Mean nearest-neighbour distance of Si (diamond) and the share of Si replaced by C required for a given value

The mean nearest-neighbour distance of Si (diamond) is to be brought to 2.0205 Å, within 0.0400 Å, by adjusting the share of Si replaced by C. Each run is a PBE calculation in Quantum ESPRESSO. Results can be obtained at 0, 37.5, 50, 87.5 and 100 % and at no other setting.

Starting at 50 %, one obtains 1.8957 Å. The value falls short of the target. As one run does not reveal the direction, 0 % is tried next, giving 2.3676 Å. A linear estimate from the last two results places the target near 37 %. The closest setting that can be used is 37.5 %, which yields 1.9979 Å. With 1.9979 Å at 37.5 %, the result is within tolerance, and the search ends after three runs.